We look for the biaxial strain in the (100) plane that gives FeSeS (Pmn2_1) an in-plane stress of 3.26 GPa, within 0.80 GPa, using PBEsol calculations in VASP 6.6.1. Runs can only be set up at the following settings: -2.4, -1.2, +1.2 and +2.4 %.

A first calculation at -1.2 % yields -4.24 GPa. So far the result is too low, and it is known that more stretching needs more tensile stress. The search therefore continues with +2.4 % and obtains 7.11 GPa. The last two runs, joined by a straight line, point to about +1.2 %. At +1.2 %, the nearest setting available, the result is 3.77 GPa. That is close enough to 3.26 GPa to lie within the tolerance, so the search stops after three runs.